For In2Pd3PCl (R3m), the pressure giving a density of 8.052 g/cm³ within 0.040 g/cm³ is located by calculations with SevenNet-l3i5 in SevenNet. Calculations are available only at the following settings: 0, 2.5, 5 and 7.5 GPa.

Starting at 7.5 GPa, the calculation returns 8.242 g/cm³. It is known that pressure raises the density. As the value was too high, the search moved to 5 GPa, and the result was 8.041 g/cm³. This lies within the tolerance of the target value, and the search ends here. An interpolation between runs places exactly 8.052 g/cm³ at about 5.14 GPa.